**Search among crystals of two elements for a given band gap**

Target: a band gap of 3.164 eV within 0.200 eV, among 8 crystals of two elements. Each candidate is calculated in turn with PBEsol+D3(BJ) in GPAW. The structures used had been relaxed with rev-vdW-DF2. Candidates and their known mean atomic mass:

```
candidate  structure  mean atomic mass (u)
Sb2Se3          Pnma                    96
HCl           Cmc2_1                    18
HBr           Cmc2_1                    40
SO2             Aea2                    21
CdBr2           R-3m                    91
Te2S            Fmm2                    96
HF            Cmc2_1                    10
HI            Cmc2_1                    64
```

In earlier results for crystals of two elements, mean atomic masses and band gaps mostly move in opposite directions: a higher mean atomic mass usually means a smaller band gap. This guides the choice.

For Te2S, the first candidate, band gap is 0.000 eV. Since the target is undershot, the next candidate is HBr, whose mean atomic mass is lower at 40 u, and it returns 4.471 eV. Linear estimate for mean atomic mass: about 56 u. Next HI, the nearest remaining at 64 u: 3.068 eV. This crystal is the one looked for, and the search ends here.